## Young's modulus among crystals of space group Fm-3m that contain palladium

The target is a Young's modulus of 169 GPa, within 4 GPa, among 8 crystals of space group Fm-3m that contain palladium. Each candidate is calculated in turn with PBEsol, using the unnamed code.

Known values of the volume per atom from earlier calculations are collected for all candidates here.

| candidate | volume per atom (Å³) |
|---|---|
| Ba2ZrPdO6 | 13.449 |
| Cu7Pd | 11.794 |
| Sr2ZrPdO6 | 12.815 |
| TiPd7 | 14.537 |
| Ni7Pd | 10.991 |
| InPd7 | 15.049 |
| InPd6Sn | 15.658 |
| AlPd7 | 14.402 |

Among crystals of space group Fm-3m that contain palladium, a larger volume per atom has mostly gone with a lower Young's modulus in earlier results, and the search uses this to choose.

1. The first candidate is InPd7, with a Young's modulus of 150 GPa.
2. With the result too low, AlPd7 is chosen for its smaller volume per atom of 14.402 Å³. It returns 169 GPa.

The search ends here, since this crystal meets the target of 169 GPa.